## Which of the crystals that contain carbon reaches the wanted mean nearest-neighbour distance?

Which of 15 crystals that contain carbon has a mean nearest-neighbour distance of 1.2973 Å, within 0.0300 Å? We calculate the mean nearest-neighbour distance one candidate at a time with r2SCAN in VASP 6.6.1.

The following table gives the mean atomic mass, known in advance, for each candidate.

\begin{tabular}{lrr}
\hline
candidate & structure & mean atomic mass (u) \\
\hline
TaNbCN & P4/mmm & 75.0 \\
HfWC2 & R-3m & 96.6 \\
HfTiPC & P3m1 & 67.3 \\
ZrHfAl4C5 & R3m & 39.8 \\
Ge5Sn2C & R3m & 76.6 \\
ZrVC2 & P4/mmm & 41.5 \\
NbSiC2 & P3m1 & 36.3 \\
Hf4CN & Cmmm & 123.3 \\
KZnCO3F & P-6m2 & 26.2 \\
Si8Ge2SnC & C2 & 41.7 \\
Ta2Nb3C5 & Immm & 70.1 \\
Hf3Nb2C5 & R-3m & 78.1 \\
GeC2N4 & Pn-3m & 21.8 \\
Si11C & Pm & 26.7 \\
Hf6C5N & P-3m1 & 95.4 \\
\hline
\end{tabular}

The choice of candidates follows earlier results for crystals that contain carbon, in which those with a higher mean atomic mass mostly show a larger mean nearest-neighbour distance.

First comes Si8Ge2SnC, with a result of 2.2230 Å. Since the value is too high, we try GeC2N4, which has a lower mean atomic mass (21.8 u). It gives 1.2829 Å. This is the crystal we look for, and no further candidates are needed.